### Finding a target density among crystals that contain titanium

Among 9 crystals that contain titanium, the task is to find one with a density of 4.48 g/cm³, within 0.10 g/cm³. Candidates were run with PBE in the unnamed code, one by one.

The mean atomic mass of every candidate is already known and is listed below.

| candidate | mean atomic mass (u) |
|---|---|
| TiCoRu3Si10 (R3m) | 46.1 |
| TiMnP2 (P-3m1) | 41.2 |
| HfTiTaO6 (Imm2) | 55.9 |
| Ba2TiTaO6 (P4/mmm) | 59.9 |
| YbTiWO6 (P4mm) | 55.6 |
| TiO2 (Pbcn) | 26.6 |
| TiCoNi3Si10 (R3m) | 37.6 |
| TiAlCo2 (P4/mmm) | 48.2 |
| NaSrLaTi4PbO12 (P-42m) | 42.0 |

The choice is guided by earlier results for crystals that contain titanium. In these, crystals with a higher mean atomic mass mostly also have a higher density.

1. The search begins with Ba2TiTaO6, which gives 7.34 g/cm³.
2. Too high, so we looked for a lower mean atomic mass. The choice is TiMnP2, whose mean atomic mass is 41.2 u, and the result is 4.74 g/cm³.
3. A straight-line estimate through the last two results lands at a mean atomic mass of about 39.3 u. Since TiCoNi3Si10, at 37.6 u, is closest among the rest, it was run next and gave 4.49 g/cm³.

That matches the target of 4.48 g/cm³, and the search ends with this crystal.